**Finding one of the crystals of space group Pm with the wanted band gap**

Which of 10 crystals of space group Pm has a band gap of 1.26 eV, within 0.10 eV? To answer this, we calculated the band gap of the candidates one at a time, with r2SCAN in GPAW. Before these calculations, the crystal structures had been relaxed with PBE. The mean atomic mass of every candidate is already known and is listed in the table below.

<table>
<tr><th>candidate</th><th>mean atomic mass (u)</th></tr>
<tr><td>Al10SbAsP8</td><td>35.7</td></tr>
<tr><td>BaSrTi2O6</td><td>41.7</td></tr>
<tr><td>Li6WSiO8</td><td>23.8</td></tr>
<tr><td>NiPdPt4Si3</td><td>114.4</td></tr>
<tr><td>TiNiIr2Si4</td><td>75.4</td></tr>
<tr><td>Al3GaP2N2</td><td>30.1</td></tr>
<tr><td>PdPtSiGe</td><td>100.6</td></tr>
<tr><td>AlGaBP3</td><td>33.4</td></tr>
<tr><td>Y3AlGa3InN8</td><td>45.6</td></tr>
<tr><td>Al2GaInSb4</td><td>90.7</td></tr>
</table>

For crystals of space group Pm, previous results indicate that the band gap tends to be smaller where the mean atomic mass is higher, and the choice of the next candidate followed this trend.

A first calculation, for BaSrTi2O6, yielded a band gap of 2.61 eV.

The result was too high. We therefore chose a candidate with a higher mean atomic mass, TiNiIr2Si4 with 75.4 u, and obtained 0.00 eV.

That was lower than wanted, so the search continued with Y3AlGa3InN8, which has a lower mean atomic mass at 45.6 u. Its result was 1.42 eV.

No crystal matching the target of 1.26 eV was found. According to the rule that steered the search and the values computed so far, the wanted crystal would have a mean atomic mass somewhere between 45.6 u and 75.4 u, and the untried candidates all lie outside this window. The result closest to it was Y3AlGa3InN8's, at 1.42 eV, after three runs in all.